Selection among crystals that contain magnesium by effective electron mass

Which of the 11 crystals that contain magnesium has an effective electron mass of 0.318 mₑ, to within 0.010 mₑ? Calculations with PBE in CP2K answer this, taking one candidate at a time. All calculations use structures previously relaxed with PBEsol.

The minimum direct gap of each candidate is known from earlier calculations and is listed below.

```
candidate    structure  minimum direct gap (eV)
MgZn7Te8            Pm                      1.3
MgHf2CdO6       Pmn2_1                      3.3
Mg6ZnS7           R-3m                      2.3
Mg4Cd4Se3S5        R3m                      1.1
Mg3CdO4             Pm                      1.7
MgGeO3            C2/m                      2.5
Mg2SiGeN4           Pc                      3.7
Mg4ZnO5           I4/m                      3.9
MgZn5O6             R3                      1.1
MgHf2O5           Cmcm                      5.0
MgZn4Cd3O8          Pm                      0.4
```

Among crystals that contain magnesium, a larger minimum direct gap has in earlier results mostly gone with a larger effective electron mass. The choice of candidates follows this rule.

MgZn7Te8 is calculated first. Its effective electron mass is 0.099 mₑ.

Too low. Next: Mg2SiGeN4, with a larger minimum direct gap (3.7 eV). Result: 0.302 mₑ.

A linear estimate gives about 3.9 eV for the minimum direct gap required. Among the candidates not yet calculated, Mg4ZnO5 is closest at 3.9 eV. Its result is 0.323 mₑ.

This is the crystal sought. The search is complete after three runs.